Which of 11 crystals that contain cobalt has a mean nearest-neighbour distance of 2.32 Å, within 0.01 Å? We calculate the mean nearest-neighbour distance with r2SCAN in VASP, one candidate at a time. Our starting point is the mean atomic mass of each candidate, listed below.

```
candidate,structure,mean atomic mass (u)
CoSn,CsCl type,88.82
Ti3CoSi8,Pm-3m,35.60
NbCo2Ir,Heusler,100.75
Al2Co,Cmmm,37.63
CoSiGe,P4/nmm,53.22
NbCoSb,half-Heusler,91.20
RbCo2As2,I4/mmm,70.64
Co2Pt3Si10,I4/mmm,65.60
ZrHfCo4Si4,C2/m,61.78
CoPd3Si3Ge,Pm,66.88
Li3In2CoO6,C2/m,33.78
```

For crystals that contain cobalt, earlier results link a higher mean atomic mass to a larger mean nearest-neighbour distance in most cases. We let this steer the search.

We start with ZrHfCo4Si4, whose mean nearest-neighbour distance comes out at 2.35 Å. Too high. A lower mean atomic mass should help, so we try CoSiGe (53.22 u) and get 2.34 Å. A straight line through the last two results puts the target at a mean atomic mass of about 36.10 u. Of the candidates left, Ti3CoSi8 comes nearest (35.60 u), and it gives 2.32 Å. This crystal meets the requirement, and we end the search.